Using PET-OMAD-S in UPET 0.3.1, the elastic constant C11 of ZrC (rock salt) is calculated at several values of the pressure until it comes to 523.2 GPa, within 6.0 GPa. Possible runs are restricted to the settings 0, 4, 8, 12 and 16 GPa.

A first calculation at 0 GPa gives 493.0 GPa.

First run: extreme setting, value too low. Only the settings on one side remain, so 4 GPa comes next. Result: 512.4 GPa.

A straight line through the last two runs reaches the target at about 6.2 GPa. The nearest available setting is 8 GPa, which gives 540.6 GPa.

The best that the available settings offer is 4 GPa, with 512.4 GPa, and that is still outside the tolerance. The target 523.2 GPa lies between the results for the neighbouring settings 4 GPa and 8 GPa. A straight line through those two results crosses the target at about 5.5 GPa.